Using MACE-MPA-0 in MACE, we calculate the Young's modulus of 11 crystals that contain gallium one by one until we find a value within 6.00 GPa of 78.84 GPa. The table below lists the volume per atom of each candidate, taken from earlier calculations.

```
candidate,structure,volume per atom (Å³)
GaIn2Sb3,C222,33.88
Al4GaP5,I-4m2,20.74
GaB3Sb3P,R3m,18.73
Na2AlGaSi4O12,C2,10.69
BaSrAl7Ga,Cm,22.71
Ga2InB2Sb5,R3m,26.13
ScGaIn6O12,R3,12.65
GaCuO2,R3m,12.60
YSc2Ga2N5,R-3m,11.35
YGaIn2N4,I4/mmm,12.77
AlGa3InAs4N,Cm,21.61
```

We rely on a trend seen earlier for crystals that contain gallium: where the volume per atom is larger, the Young's modulus is mostly lower. This helps decide which candidate comes next. Run 1: Ga2InB2Sb5, giving 59.07 GPa. To bring the value up toward the target, we try a smaller volume per atom. BaSrAl7Ga, at 22.71 Å³, gives 73.59 GPa. This crystal falls within the tolerance of the target, so the search ends with it.